Minimum direct gap as the selection criterion among crystals that contain tellurium

The target was a minimum direct gap of 1.084 eV, within 0.070 eV, among 12 crystals that contain tellurium. Calculations used PBEsol in the unnamed code, one candidate at a time.

The table below records the formation energy of each candidate, taken from earlier calculations.

| candidate | structure | formation energy (eV/atom) |
|---|---|---|
| MgPb5Te3Se3 | P3m1 | -0.35 |
| ZnCd2Te3 | Imm2 | -0.38 |
| Zn5Cd2Te7 | R3m | -0.38 |
| Zn2CdTe2S | Cm | -0.48 |
| GaInCdTe4 | I-4 | -0.33 |
| ZnTe | P6_3mc | -0.40 |
| TeSeO6 | R-3 | -0.58 |
| HgPb3Te3S | Pmm2 | -0.29 |
| WTeO6 | R-3 | -1.52 |
| Mg2TeSe | I-42d | -1.01 |
| Mg2ZnCd2Te5 | R3m | -0.55 |
| Ge6Te2Se3S | Cm | -0.19 |

Among crystals that contain tellurium, a higher formation energy had mostly gone with a smaller minimum direct gap in earlier results. The search used this as a guide, within crystals that contain tellurium only.

The first calculation, for Ge6Te2Se3S, returned 0.293 eV. Since the value fell short of the target, Mg2ZnCd2Te5 was chosen for its lower formation energy of -0.55 eV/atom. Its result was 1.042 eV. This crystal met the target, so the search stopped here.